This entry records a search among 13 crystals of space group Cmmm for one with a density of 4.606 g/cm³, within 0.300 g/cm³. Candidates are calculated one after another with PBEsol, using VASP 6.6.1. Known values of mean atomic mass for the candidates are as follows.

```
candidate   mean atomic mass (u)
HfVSe4                      90.9
ZrSi2O                      40.8
Sc4AlGaN6                   30.0
In2Ag9Au                   116.5
LaCo4Ni                     72.2
ZrW                        137.5
PtRhO4                      60.3
YZnNi4                      64.8
SrZr2PbO6                   57.3
YSc3InN5                    40.9
TaAsS4                      64.0
ZrSn2Pb3O9                  72.9
TaAg                       144.4
```

Earlier results for crystals of space group Cmmm show that those with a higher mean atomic mass mostly have a higher density, which guides the choice of candidate.

In2Ag9Au is tried first and gives 11.118 g/cm³.

As the result is too high, the search moves to a lower mean atomic mass, choosing ZrSi2O (40.8 u). This gives 4.657 g/cm³.

This crystal is therefore the one that was looked for, and no further candidates need checking.